## Density of BiF3 (Pnma) as a function of biaxial strain in the (001) plane

Calculations with PBEsol in VASP 6.6.1 are used to find the biaxial strain in the (001) plane at which BiF3 (Pnma) has a density of 8.22 g/cm³, within 0.01 g/cm³. Runs are possible only at the following settings: -1, 0, +1 and +2 %.

At 0 %, a value of 8.30 g/cm³ is obtained in the first run. The value obtained so far is too high. Since stretching a crystal usually lowers its density, +2 % was run next, and 8.11 g/cm³ was obtained. By linear estimate, the target should be reached at about +0.8 %. The next run is therefore made at +1 %, which gives 8.22 g/cm³. With this, 8.22 g/cm³ is reached within the tolerance, and no further setting is tried.